To find the biaxial strain in the (0001) plane at which Mg3CdTeS3 (P3m1) has a band gap of 1.403 eV (within 0.010 eV), I ran a series of r2SCAN calculations with VASP. We can run the calculation at -1, 0, +1 and +2 % and at no other setting.

The search begins at 0 %, which gives 1.479 eV. That is higher than wanted. To find out in which direction to move, a second run was done at -1 %, with the result 1.402 eV. That meets the target within the tolerance, so we can stop here. Interpolated from the runs, exactly 1.403 eV corresponds to around -0.99 %.